Matching a wanted electron affinity within films with (010) faces

The goal is an electron affinity of 4.77 eV, with a tolerance of 0.09 eV. We go through 11 films with (010) faces one at a time and calculate the electron affinity with LDA in CP2K. Before these calculations, we relax all crystal structures with r2SCAN. For each candidate, earlier calculations supply the band gap, shown in the table that follows.

```
candidate        crystal structure    film  band gap (eV)
V2O5(010)                     Pmmn  17.5 Å           0.89
In2O3(010)                    Pbcn  11.1 Å           0.27
Al5SbAs3P(010)                  Cm   4.1 Å           1.95
ZnCdHgTe3(010)                Imm2   9.0 Å           1.16
V2Mn2O7(010)                  C2/m  12.8 Å           0.45
CdBiS2Br(010)                 C2/m   8.0 Å           1.67
Al2GaInSb4(010)                 Cm   8.8 Å           0.77
Al4SbAs3(010)                   Cm  10.3 Å           0.74
ZnAsS(010)                    Pnma   3.7 Å           0.93
Cd2HgTe2S(010)                Imm2   8.9 Å           0.70
YAl2GaN4(010)                 C2/m   6.1 Å           1.08
```

The search draws on earlier results for films with (010) faces, which show that a larger band gap mostly comes with a smaller electron affinity. The search begins with YAl2GaN4(010). Its electron affinity comes out at 2.96 eV. To bring the result up toward the target, we choose a smaller band gap: In2O3(010) with 0.27 eV, giving 6.51 eV. A linear estimate from the last two results points to a band gap near 0.67 eV. The closest remaining candidate is Cd2HgTe2S(010), at 0.70 eV, and it yields 4.71 eV. This crystal is the one the search looks for, so the search ends here.